Search over biaxial strain in the (001) plane for a target minimum direct gap of ZrHfO4 (P-4m2)

Using PBE in VASP, I searched for the biaxial strain in the (001) plane at which ZrHfO4 (P-4m2) has a minimum direct gap of 4.054 eV, within 0.040 eV. Only the settings -1, 0, +1 and +2 % are open to calculation here.

My first run was at 0 %, and the result is 4.337 eV. That is too high, and one run does not show which way to go, so I made a second run at −1 %. It gives 4.404 eV. The step took the result away from the target, so I tried +2 % instead, which gives 3.973 eV. Drawing a straight line through the last two points puts the target at about +1.4 %. At +1 %, the closest available setting, the result is 4.183 eV. Neither +1 % nor +2 % gives a result within the tolerance, although 4.054 eV lies between the two, and no setting lies between them. I report +2 % as the closest, at 3.973 eV. A straight line through both results meets 4.054 eV at about +1.6 %.